Finding the biaxial strain in the (0001) plane that gives Si3SnC4 (P3m1) a chosen band gap

At which biaxial strain in the (0001) plane does the band gap of Si3SnC4 (P3m1) reach 1.066 eV, within 0.010 eV? Calculations with PBE in VASP 6.6.1 answer this. Calculations are available only at the following settings: 0, +0.75, +1.5 and +2.25 %.

Our starting point is +2.25 %, which gives 1.312 eV. Since the first run already sat at one end of the range of settings and its value was too high, the remaining candidates all lie on one side of it. Of these, +0.75 % comes next, and it gives 1.158 eV. If we draw a straight line through the last two results, it meets the target near -0.15 %. We run at 0 %, the closest setting available, and obtain 1.068 eV. The result lies within the tolerance, so no further runs are needed.